We are looking among 9 crystals that contain cadmium for one with a minimum direct gap of 6.505 eV, give or take 0.200 eV. Candidates are calculated one by one with HSE06@PBE in GPAW. Before these calculations, the structures were relaxed with a different method, PBE. The mean atomic mass of each candidate is already known and is listed below.

| candidate | mean atomic mass (u) |
|---|---|
| Cd2SnO4 (spinel) | 58 |
| CdS (zinc blende) | 72 |
| Cd6Te3Se2S (Cm) | 104 |
| Li6CdCl8 (Fm-3m) | 29 |
| Cd3SiO5 (P4/nmm) | 49 |
| CaCdF4 (R-3m) | 38 |
| ZnCdTe2 (R3m) | 108 |
| Ga2CdTe4 (I-4) | 109 |
| Cd2SeS (Pmn2_1) | 84 |

The choice is guided by earlier results for crystals that contain cadmium, where a higher mean atomic mass usually came with a smaller minimum direct gap. For the first candidate, Ga2CdTe4, the minimum direct gap is 1.664 eV. Since the value is too low, we try CaCdF4, which has a lower mean atomic mass of 38 u. Result: 6.603 eV. The search is done, since this crystal is the match. Total: two runs.